The aim is to identify which of 10 crystals that contain indium has a band gap of 1.8 eV, within 0.1 eV. The band gap is calculated for one candidate at a time, using rSCAN in VASP 6.6.1. All calculations were performed on structures that had been relaxed beforehand with r2SCAN.

The following table lists the candidates and their known mean atomic mass.

```
candidate    structure  mean atomic mass (u)
AlGa2InP4           Cm                    51
InSe            I4/mcm                    97
In2O3             R-3c                    56
Ga2In3As3P2        R3m                    77
GaIn3Te2S2        F222                    92
GaIn2SbAs2          Cm                    95
AlGaIn6P8         Amm2                    65
AlGaInSb3           Pm                    96
LuInSi2O7           C2                    42
ScGa2InO6           R3                    40
```

In earlier results for crystals that contain indium, those with a higher mean atomic mass have mostly shown a smaller band gap. The search makes use of this relation when selecting candidates. The first calculation is carried out for InSe and yields a band gap of 0.2 eV. Since the result falls short of the target, the next candidate should have a lower mean atomic mass. Ga2In3As3P2, at 77 u, is selected and yields 0.5 eV. As the result is too low, a candidate with a lower mean atomic mass is taken next. For In2O3 (56 u), the calculation gives 1.8 eV. This is the crystal that was sought, and the search concludes here.